## Among crystals that contain titanium, one crystal with the wanted density

The task is to find, among 9 crystals that contain titanium, one whose density equals 4.5 g/cm³ to within 0.1 g/cm³. Candidates are calculated one after another with MACE-MPA-0, using MACE 0.3.16. For each candidate, the mean atomic mass is available in advance, as shown here.

```
candidate           mean atomic mass (u)
ScTiIr6B (F-43m)                  139.66
LuTiAl2O6 (P4/mmm)                 37.28
TiSi2GeN4O2 (P1)                   26.47
TiNiSi (P-62m)                     44.88
NaHfTiBiO6 (F-43m)                 55.43
BaTiPb2O6 (P4mm)                   69.56
TiVO3 (R3c)                        29.36
TiNbO4 (Pca2_1)                    34.13
ZrTi2VSi8 (Pmm2)                   38.55
```

Earlier results for crystals that contain titanium show that those with a higher mean atomic mass mostly also have a higher density, and this guides the choice among the candidates.

For ScTiIr6B, the first crystal examined, the result is 16.3 g/cm³.

Too high, then. Moving to a lower mean atomic mass leads to TiNbO4 (34.13 u), for which the calculation returns 4.8 g/cm³.

Linear estimation gives a mean atomic mass of about 31.38 u for the target. Among the candidates left, TiVO3 lies nearest at 29.36 u, and its result is 4.5 g/cm³.

This is the crystal the search was meant to find, and it took three runs to reach it.